### SrBi2O6 (P-31m): search over biaxial strain in the (10-10) plane for a target maximum zone-centre phonon frequency without LO shift

I am searching for the biaxial strain in the (10-10) plane that brings the maximum zone-centre phonon frequency without LO shift of SrBi2O6 (P-31m) to 551.9 cm⁻¹, within 1.0 cm⁻¹. Each run is a PBEsol calculation in the unnamed code. Runs are possible at 0, +1.5, +3 and +4.5 % and at no other setting.

First setting tried: 0 %. Result: 560.0 cm⁻¹. My starting point was already at the end of the range, and the result there was too high. That leaves only one direction to go, so the next run was +3 %, which gave 546.0 cm⁻¹.

A straight line through the last two runs reaches the target at about +1.7 %. The nearest setting available is +1.5 %, which gives 552.5 cm⁻¹. Good enough: the result is within tolerance, and I made three runs in total.

Below is each run I described above, listed in the order of running.

```
strain (%)  max. phonon at Γ, no LO shift (cm⁻¹)
0                                          560.0
3                                          546.0
1.5                                        552.5
```